Search over biaxial strain in the (001) plane for FeB (Pnma). Target density: 7.02 g/cm³ within 0.01 g/cm³. Each run is a PBEsol calculation in GPAW 26.7.0. Calculations can be done for -1.6, -0.8, 0, +0.8 and +1.6 % and for no other settings.

Run 1, at 0 %: 7.09 g/cm³. The value so far is too high. It is known that stretching a crystal usually lowers its density. So the next setting is +1.6 %. It gives 6.95 g/cm³.

Drawing a straight line through the two latest runs points to about +0.80 %. So the next run is at +0.8 %, which gives 7.02 g/cm³. This lies within the tolerance. The search ends.